# Selecting crystals of space group Cm by their shear modulus: a worked example

This search goes through 15 crystals of space group Cm to find one with a shear modulus of 14 GPa, within 2 GPa. Candidates are calculated one by one with PBE, using the unnamed code. Earlier calculations give the mean nearest-neighbour distance of each candidate, as listed below.

```
candidate,mean nearest-neighbour distance (Å)
Al3Ga2InP6,2.3937
Si10SnC,2.2402
Al3GaSbAs2P,2.4711
In8TeSeS6,2.5812
AlGa2InSbAs3,2.5263
Ca2Mg4AsN3,2.2692
Si5Sn2Pb,2.5089
AlGaIn2Sb4,2.7372
SiGe2Sn3C6,1.9939
Ga4In2As3P3,2.4510
Sn4Se5S3,2.6681
Na2Au2GePb,2.8122
Ti4SN4O,1.9211
ZnCd2HgSe4,2.5852
Al3In3Bi3AsP2,2.5486
```

To decide which candidate to try, we use what is known about crystals of space group Cm. Earlier results show that those with a larger mean nearest-neighbour distance mostly have a lower shear modulus.

The first calculation is for AlGaIn2Sb4 and gives 23 GPa. The result is above the target. The next choice is a crystal with a larger mean nearest-neighbour distance: Na2Au2GePb, at 2.8122 Å. It gives 15 GPa. The result lies within the tolerance around the target, which makes this crystal the answer to the search.